We look for a crystal with a volume per atom of 43.1 Å³, give or take 1.0 Å³, among 11 crystals that contain caesium. Each candidate is calculated in turn with PET-MAD-S 1.6 in UPET.

Below are the candidates together with their known mean atomic mass.

| candidate | structure | mean atomic mass (u) |
|---|---|---|
| CsYZnTe3 | Cmcm | 111.67 |
| CsRb3Au4 | Im-3m | 147.15 |
| Cs5RbBr6 | P2/m | 102.45 |
| Cs4BaBr6 | R-3c | 104.40 |
| CsRbNaScF6 | F-43m | 40.03 |
| CsRbZrF6 | P-3m1 | 47.07 |
| CsLiMoO4 | I-4 | 42.83 |
| Cs2SnI5Br | I4mm | 122.10 |
| CsSnICl2 | P4/mmm | 89.88 |
| CsNa2S3 | Amm2 | 45.84 |
| CsSnI2Cl | Pmmm | 108.17 |

To choose among the candidates, we relied on a trend seen in earlier results for crystals that contain caesium: a higher mean atomic mass mostly comes with a larger volume per atom.

1. We start with CsYZnTe3, which gives 36.6 Å³.
2. The last result falls short, so we go to Cs2SnI5Br, where the mean atomic mass is higher (122.10 u). The calculation gives 43.7 Å³.

This crystal is the one the search was after. Finding it took two runs in total.